The search covers 9 crystals of three elements and seeks an effective electron mass of 0.73 mₑ, within 0.02 mₑ. Each step is one LDA calculation in GPAW. Relaxation of the structures was done first, with HSE06+D3. The band gap of each candidate is known from earlier calculations and listed below.

| candidate | band gap (eV) |
|---|---|
| ZrW2O8 (P-3m1) | 3.215 |
| SiBiTe3 (R-3) | 0.700 |
| CuCN (P6mm) | 2.667 |
| Ga8Se5S3 (P3m1) | 0.933 |
| FeC5O5 (C2/c) | 3.576 |
| AlGa3Te10 (P1) | 0.536 |
| Ga2SnI6 (R3) | 1.796 |
| GeSeS (P2_1/c) | 1.601 |
| AgCN (P6mm) | 2.047 |

For crystals of three elements, a larger band gap has mostly gone with a larger effective electron mass in earlier results, and the choice follows this.

The search starts with CuCN, which gives 0.52 mₑ.

To raise the result, the next crystal has a larger band gap: ZrW2O8, 3.215 eV, giving 0.73 mₑ.

That is the crystal we were looking for, found after two runs.